The aim was to find which of 10 crystals of space group P-3m1 had a formation energy of -0.65 eV/atom, within 0.08 eV/atom. The formation energy was calculated for one candidate at a time with revTPSS in VASP. The mean atomic mass was available for all candidates before the search and is shown in the following table.

```
candidate	mean atomic mass (u)
TiMoN2	43
Zr2NbCN2	53
YInN2	58
TaWN2	98
LaAl2BiO6	50
Ti2VC3	30
Zr2VC3	45
LaScAl2O6	33
Ta2VC3	75
Sn3Te2S	107
```

Earlier results for crystals of space group P-3m1 showed that those with a higher mean atomic mass mostly had a higher formation energy. This guided the choice of candidates.

The first candidate was TiMoN2, with a formation energy of -1.03 eV/atom.

Since the value was too low, Zr2NbCN2 was calculated next, as its mean atomic mass of 53 u was higher. The result was -1.35 eV/atom.

Zr2NbCN2 did not follow the rule of thumb, and its result lay further from the target. The mean atomic mass was thus not all that counted, and the search went on. Since the value was too low, Ta2VC3 was calculated next, as its mean atomic mass of 75 u was higher. The result was -0.65 eV/atom.

The search ended here, since this crystal was the one being looked for.